You wanted to know what thickness of a hydrogen-capped film with (0001) faces brings the electron affinity of C (P6_3/mmc) to 1.18 eV, give or take 0.01 eV. I ran PW91 calculations in GPAW 26.7.0 to find out. We can run at 4.1, 8.3, 12.4 and 16.5 Å, but not at anything in between or beyond those.

A first calculation at 16.5 Å came out at 0.91 eV. The opening run took the setting at one limit of the range and fell short. Every remaining candidate therefore lay on one side, and 8.3 Å came next, giving 0.99 eV. That step went the right way but not far enough, so I went further, to 4.1 Å, which gave 1.18 eV. That falls within the tolerance, so no further runs were needed.